Finding the share of As replaced by P that gives ZnSnAs2 (I-42d) a chosen volume per atom

The question is this. At which share of As replaced by P does the volume per atom of ZnSnAs2 (I-42d) reach 23.294 Å³, within 0.100 Å³? We answer it with calculations using PBEsol in the unnamed code. Runs can only be made at 0, 25, 50, 75 and 100 %.

A first calculation at 25 % gives 24.285 Å³.

Too high. Since one run gives no direction, the next run is at 0 %, and it yields 25.017 Å³.

Following the straight line through the last two runs leads to about 59 %. So the next run is at 50 %, which yields 23.593 Å³.

The change helped, yet the target is still ahead. The next run, at 75 %, yields 22.926 Å³.

The settings 50 % and 75 % are neighbours, and the target of 23.294 Å³ lies between their results. Neither result is within the tolerance, though. The closest is 50 %, with 23.593 Å³. A straight line between the two results reaches the target at about 61 %.